In this example we search among 12 crystals that contain tellurium. The goal is a mean nearest-neighbour distance of 3.0838 Å, within 0.0300 Å. We run MACE-MPA-0 calculations in MACE, one candidate after another. Each candidate has a known mean atomic mass. The following table lists them.

\begin{tabular}{lrr}
\hline
candidate & structure & mean atomic mass (u) \\
\hline
HgTe & CsCl type & 164 \\
ZnPb4Te5 & C2/m & 153 \\
Ge3Te2S & I4/mmm & 84 \\
In2CdTe2Se2 & Fmm2 & 108 \\
LaTlTe2 & R-3m & 150 \\
Mg3Te2Se & P-6m2 & 68 \\
InTlTe2 & I4/mcm & 144 \\
CdFeTe2 & P-4m2 & 106 \\
LaSbTe & P4/nmm & 129 \\
GaAgTe2 & R3m & 108 \\
Cs2K3NaTeO2 & P-4m2 & 63 \\
AlCuTe2 & R3m & 86 \\
\hline
\end{tabular}

Earlier work on crystals that contain tellurium gives us a hint. If the mean atomic mass is higher, the mean nearest-neighbour distance is mostly larger as well. We follow this hint when choosing. Our first choice is HgTe. For it we obtain 3.3091 Å. The target is lower than this. We move to a crystal with a lower mean atomic mass. That is InTlTe2, at 144 u. The result is 3.0630 Å. That is a match. The crystal meets the target of 3.0838 Å, and the search ends after two runs.